Which of 10 point defects in crystals that contain aluminium has a substitution energy of 1.452 eV, within 0.070 eV? The substitution energy is calculated with PET-OMat-S in UPET, one candidate at a time. For each candidate, the distance to the site's neighbours is known from earlier work. The table collects these results.

| candidate | crystal structure | defect | mean distance to neighbours (Å) |
|---|---|---|---|
| Al2Ga4As3P3 | P3m1 | Ge-doped, cell of 36 atoms | 2.45 |
| SrAl4 | I4/mmm | Ba-doped, cell of 25 atoms | 3.53 |
| AlBN2 | P3m1 | Zn-doped, cell of 36 atoms | 1.94 |
| NaZrAl4 | Pm | In-doped, cell of 24 atoms | 3.11 |
| Zr5Al2C3 | R-3m | B-doped, cell of 30 atoms | 2.37 |
| TiAl6W | C2/m | Ge-doped, cell of 24 atoms | 2.81 |
| Al4As3P | R3m | Ga-doped, +3% biaxial strain in the (0001) plane, cell of 32 atoms | 2.49 |
| Al6Ga | R-3m | Pb-doped, cell of 28 atoms | 2.99 |
| Al6C3N2 | R-3m | Fe-doped, cell of 44 atoms | 1.88 |
| Al5BiSb4 | I-4m2 | Se-doped, cell of 50 atoms | 2.64 |

In earlier results for point defects in crystals that contain aluminium, the distance to the site's neighbours and the substitution energy mostly move in opposite directions. A larger distance to the site's neighbours thus points to a lower substitution energy. This guides the choice. For Ba-doped SrAl4, the first candidate, the substitution energy is 0.007 eV. Since the result is too low, Pb-doped Al6Ga comes next. Its distance to the site's neighbours of 2.99 Å is smaller. The calculation gives 1.478 eV. This is the crystal that was sought.